# Finding the biaxial strain in the (0001) plane that gives Ti7V (P-6m2) a target density

The aim of this search is to find the biaxial strain in the (0001) plane at which the density of Ti7V (P-6m2) reaches 4.71 g/cm³, within 0.01 g/cm³. Each run is a MACE-MPA-0 calculation in MACE 0.3.16. The set of settings for which runs can be carried out is fixed to -1, 0, +1 and +2 %.

A first run is made at 0 %. It gives 4.76 g/cm³. The next setting follows from the fact that stretching a crystal usually lowers its density. Since the value so far is too high, the run is made at +1 %, and the result is 4.72 g/cm³. That is close enough to the target of 4.71 g/cm³, and the search stops after two runs.